Here the search runs over crystals, not settings: 13 crystals that contain sulfur, each calculated in turn with LDA in CP2K, until one has an effective electron mass of 0.18 mₑ within 0.02 mₑ. Here is the minimum direct gap of each candidate, as found in earlier calculations.

| candidate | minimum direct gap (eV) |
|---|---|
| Zn5TeS4 (I-4m2) | 1.16 |
| ZnCuAgGeS4 (I-4) | 0.35 |
| Ge3SO6 (Cmcm) | 2.59 |
| ZnCd4Se2S3 (Imm2) | 0.58 |
| Ga8Se7S (Pm) | 0.80 |
| Mo2Se3S (Imm2) | 1.08 |
| MgZn4CdS6 (R3m) | 1.52 |
| Zn4Pb4SeS7 (Cm) | 1.65 |
| CdPbSeS (R3m) | 1.18 |
| SbSI (Pnma) | 1.51 |
| BiSCl (Pnma) | 1.68 |
| MgCu2SiSe2S2 (Fmm2) | 1.15 |
| Na4SeS (P4/mmm) | 2.11 |

For crystals that contain sulfur, earlier results suggest that the effective electron mass is mostly larger when the minimum direct gap is larger. We let this guide the search.

1. Starting with ZnCd4Se2S3, we get an effective electron mass of 0.08 mₑ.
2. The result is below the target, so we move to a larger minimum direct gap. The crystal Ga8Se7S, at 0.80 eV, gives 0.12 mₑ.
3. Draw a straight line through the last two results: it reaches the target at a minimum direct gap of about 1.13 eV. Among those left, MgCu2SiSe2S2 with 1.15 eV is nearest. Its result is 0.17 mₑ.

This crystal meets the target within the tolerance, and the search ends after three runs.